Which of 10 crystals with the rock-salt structure that contain fluorine has a volume per atom of 14.91 Å³, within 0.40 Å³? The volume per atom is calculated for one candidate at a time with PBEsol in VASP 6.6.1. The table gives the known mean atomic mass of all candidates.

| candidate | mean atomic mass (u) |
|---|---|
| NaF | 21.0 |
| CuF | 41.3 |
| LiF | 13.0 |
| InF | 66.9 |
| TlF | 111.7 |
| RbF | 52.2 |
| CsF | 76.0 |
| AgF | 63.4 |
| AuF | 108.0 |
| KF | 29.0 |

In earlier results for crystals with the rock-salt structure that contain fluorine, those with a higher mean atomic mass mostly also had a larger volume per atom. This trend is used to decide which candidate to try next. The first run is for LiF and gives 8.02 Å³. The value is too low, so the search turns to a higher mean atomic mass: AgF, at 63.4 u, gives 14.53 Å³. This value satisfies the tolerance, and the search among the crystals stops with this one.